Calculations with PBE+D3(BJ) in GPAW were used to find the biaxial strain in the (001) plane that brought the band gap of NbBiBr8 (C2/m) to 0.449 eV, within 0.005 eV. Runs were possible only at -1.5, -0.75, 0, +0.75 and +1.5 %.

The series began at +0.75 %, with a result of 0.365 eV. Too low. With only one point the direction was not known, so a second run followed at -0.75 %, giving 0.421 eV. A straight line through the last two runs reached the target at about -1.50 %. The nearest available setting was -1.5 %, which gave 0.451 eV. This result was close enough to the target of 0.449 eV, within the tolerance, and the search was finished.

The table below records every run, in the order in which it was carried out.

```json
[
  {"strain (%)": 0.75, "band gap (eV)": 0.365},
  {"strain (%)": -0.75, "band gap (eV)": 0.421},
  {"strain (%)": -1.5, "band gap (eV)": 0.451}
]
```